**Which of the crystals of space group P3m1 that contain nitrogen meets a set transverse speed of sound**

The goal is a transverse speed of sound of 4.3 km/s, within 0.1 km/s, among 12 crystals of space group P3m1 that contain nitrogen. Each candidate is calculated in turn, using MACE-MPA-0 in MACE.

Each candidate's mean atomic mass is known beforehand and given below.

| candidate | mean atomic mass (u) |
|---|---|
| AlGa2AsN2 | 45 |
| ZrWN | 96 |
| In6As5N | 90 |
| TiWN | 82 |
| Ga3AsPN | 55 |
| TiAlN2 | 26 |
| TaNb4CN4 | 62 |
| Hf3Al2MoN2 | 89 |
| ZrHf2TaN4 | 86 |
| NiSiN2 | 29 |
| HfWN | 125 |
| Y6AlGaN8 | 46 |

Guiding the search is a trend seen earlier in crystals of space group P3m1 that contain nitrogen, whose members with a higher mean atomic mass mostly show a lower transverse speed of sound.

A first run on NiSiN2 yields 3.3 km/s. Below target, so we choose a lower mean atomic mass. TiAlN2 (26 u) gives 4.3 km/s. With this result, the crystal that was looked for is found after two runs.